Biaxial strain in the (0001) plane as a means to set the mean nearest-neighbour distance of Si3Ge2Sn (P3m1)

This section finds the biaxial strain in the (0001) plane at which Si3Ge2Sn (P3m1) has a mean nearest-neighbour distance of 2.4042 Å, within 0.0005 Å. The runs use PBEsol in VASP. The available runs are limited to -0.5, 0, +0.5 and +1 %.

Starting at 0 %, the value is 2.4075 Å.

The result so far is too high. Since stretching a crystal usually moves its atoms apart, the next setting is −0.5 %. It gives 2.4043 Å. That is within the tolerance, so no further run is needed.